Among 16 crystals that contain magnesium, one with a volume per atom of 20.8 Å³ is sought, within 0.7 Å³. The candidates are calculated one by one with r2SCAN+D3(BJ) in VASP 6.6.1. Each candidate has a known mean atomic mass. These values are listed here.

| candidate | structure | mean atomic mass (u) |
|---|---|---|
| La2Mg5Cd3 | C222 | 73.66 |
| MgGeP2 | R-3m | 39.72 |
| Mg3Bi2S2Cl8 | C2/m | 55.91 |
| MgGeN2 | R-3m | 31.24 |
| MgSiN2 | Pna2_1 | 20.10 |
| MgZnCl4 | P-4m2 | 38.58 |
| Mg4ZnHgAs4 | P3m1 | 66.29 |
| Mg3AsP | Pmm2 | 35.76 |
| RbMg2AsSe | I-4m2 | 57.59 |
| Mg2SiPbP4 | I-4 | 50.97 |
| Mg3H4O5 | P-3m1 | 13.08 |
| Mg2Ga2Te2S3 | P-3m1 | 59.94 |
| MgSn5O6 | Cm | 59.49 |
| Mg2Ge | antifluorite | 40.41 |
| MgGeAs2 | Pna2_1 | 61.69 |
| MgCd2Cl6 | P-31m | 51.31 |

Candidates are chosen with one trend in mind. In earlier results for crystals that contain magnesium, those with a higher mean atomic mass mostly show a larger volume per atom.

Candidate one is Mg3Bi2S2Cl8. Its calculated volume per atom is 24.3 Å³. The value exceeds the target. The search moves to a lower mean atomic mass. Mg2SiPbP4 has 50.97 u and gives 23.1 Å³. A linear estimate from the last two results points to a mean atomic mass near 41.50 u. The closest remaining candidate is Mg2Ge (40.41 u). Its result is 21.0 Å³. This crystal meets the target. No further candidates were checked.